Screening crystals with the fluorite structure for a target elastic constant C11

The goal is to find, among 8 crystals with the fluorite structure, a crystal with an elastic constant C11 of 577.8 GPa. A deviation of 20.0 GPa is accepted. The elastic constant C11 of each candidate is computed separately with LDA in GPAW.

The candidates and their volumes per atom, known from earlier calculations, are shown in the table below.

| candidate | volume per atom (Å³) |
|---|---|
| CeO2 | 12.87 |
| HfO2 | 10.39 |
| SiGe2 | 18.73 |
| NiSi2 | 12.81 |
| PdGe2 | 17.39 |
| CoSi2 | 12.31 |
| GeSn2 | 26.17 |
| VO2 | 8.40 |

Among crystals with the fluorite structure, a larger volume per atom mostly goes with a lower elastic constant C11. The search uses this rule to choose the next candidate.

The search begins with CoSi2, which gives an elastic constant C11 of 274.3 GPa. The value is below the target. The next candidate needs a smaller volume per atom. VO2 has 8.40 Å³ and gives 637.6 GPa. A straight line through the last two results puts the target at a volume per atom of about 9.04 Å³. Of the crystals left, HfO2 comes nearest with 10.39 Å³, and it gives 617.8 GPa. After three runs, the screening stops without a suitable crystal. The wanted volume per atom should lie between 10.39 Å³ and 12.31 Å³, given the results and the rule that guided the search. No candidate left to try falls inside this window. The nearest value came from HfO2, with 617.8 GPa.